Using PBE+D3(BJ) in GPAW, runs on In2SeS (P-6m2) are made at several values of share of In replaced by Ga until the volume per atom comes to 23.2 Å³, within 0.2 Å³. The accessible settings are limited to 0, 25, 50, 75 and 100 %, and the answer is therefore confined to these values.

The series began at 0 %, with a result of 27.7 Å³. Because the first run was made at the extreme setting and its result was too high, the search can proceed in one direction only. The run at 50 % followed and gave 25.3 Å³. According to a linear estimate based on the last two runs, the target lies at about 94 %. The nearest possible setting is 100 %, and it gave 23.2 Å³. This result falls within the accepted tolerance around the target of 23.2 Å³. No further setting was tested.